Searching crystals that contain tin for a wanted effective hole mass

There are 15 crystals that contain tin to choose from. We look for one with an effective hole mass of 3.267 mₑ, within 0.060 mₑ. The effective hole mass is calculated with PBE+D3(BJ) in VASP, one candidate at a time. The table below lists the band gap of each candidate from earlier calculations.

```
candidate            band gap (eV)
ZrHfSn2Se2S6 (P3m1)            0.4
PtSn2S6 (P-3m1)                0.6
Pt2Sn2SeS7 (P3m1)              0.5
HfSn3Se3S5 (Cm)                0.4
SnPbP2 (R3m)                   0.5
SnPF (P3m1)                    0.5
ZrSn3Se6S2 (P3m1)              0.5
MgCd2Sn3O6 (P4mm)              0.4
ZnSnS3 (P3m1)                  0.3
GeSnF8 (C2/m)                  3.3
Hf3SnS8 (P2/m)                 0.4
Hf3SnS8 (P-3m1)                0.9
CdSnO2 (P2_1/m)                0.5
Zr2Sn3Se5S5 (P3m1)             0.4
Zr2HfSnS8 (Cm)                 0.5
```

Earlier results for crystals that contain tin show a trend. Those with a larger band gap mostly have a larger effective hole mass. We use this to choose the next candidate.

1. The first candidate is CdSnO2. Its effective hole mass comes out as 0.892 mₑ.
2. This is too low. So we pick a crystal with a larger band gap: GeSnF8, with 3.3 eV. It gives 3.284 mₑ.

GeSnF8 meets the target with 3.284 mₑ. The search took two runs.